I go through 10 crystals that contain tantalum one by one, calculating the Young's modulus with PET-OMat-S in UPET, until one is within 10.00 GPa of 523.55 GPa. For each candidate the formation energy is already known from earlier calculations, as follows.

```
candidate         formation energy (eV/atom)
TaW5N6 (Pm)                          −0.3799
TaNbBi2 (Cm)                          0.5014
TaNb4N5 (Amm2)                       −1.1586
HfTaSi2 (R-3m)                       −0.3236
TiTa2N3 (P-6)                        −1.3122
HfTa2C3 (P-3m1)                      −0.7986
TiTaAl9Mo (Fmm2)                     −0.3486
TiTaW2Si4 (Pmm2)                     −0.2168
TaW4 (Fmmm)                          −0.0450
Ta2CrC2 (R-3m)                       −0.3244
```

In earlier results for crystals that contain tantalum, formation energies and Young's moduli mostly move in opposite directions, a higher formation energy with a lower Young's modulus. That guides which candidate I try. I begin with TaW4 and get 303.22 GPa. Below target, so I go to HfTa2C3, with a lower formation energy of −0.7986 eV/atom, and get 464.06 GPa. Linear estimate: a formation energy of about −1.0773 eV/atom. Among the remaining crystals TaNb4N5 comes closest at −1.1586 eV/atom. It gives 524.87 GPa. This is the crystal I was looking for, and the search ends after three runs.